I searched 10 crystals of space group Pmmm that contain niobium for a density of states near the Fermi level of 1.381 states/eV per atom, allowing 0.008 states/eV per atom. The calculations were made with r2SCAN in VASP 6.6.1, one candidate after another.

The following table gives the mean nearest-neighbour distance of the candidates, taken from earlier calculations.

\begin{tabular}{lr}
\hline
candidate & mean nearest-neighbour distance (Å) \\
\hline
ZrNbSiGe & 2.682 \\
NbCoAgRh & 2.676 \\
Nb3Al5 & 2.756 \\
Ti2TaNbSi4 & 2.576 \\
Hf2NbVC4 & 2.227 \\
Ti2NbVSi4 & 2.546 \\
NbAlCuRu & 2.629 \\
TaNb3C4 & 2.228 \\
Ta3Nb5 & 2.846 \\
Zr3NbSi4 & 2.679 \\
\hline
\end{tabular}

For crystals of space group Pmmm that contain niobium, earlier results indicate that the density of states near the Fermi level is mostly higher where the mean nearest-neighbour distance is larger. The choice of candidates followed this.

The search began with TaNb3C4, which gave 0.333 states/eV per atom. That is too low, so I took a crystal with a larger mean nearest-neighbour distance next: Ta3Nb5, with a mean nearest-neighbour distance of 2.846 Å. It gave 1.385 states/eV per atom. At 1.385 states/eV per atom, Ta3Nb5 meets the target of 1.381 states/eV per atom, and no further runs were needed after two runs.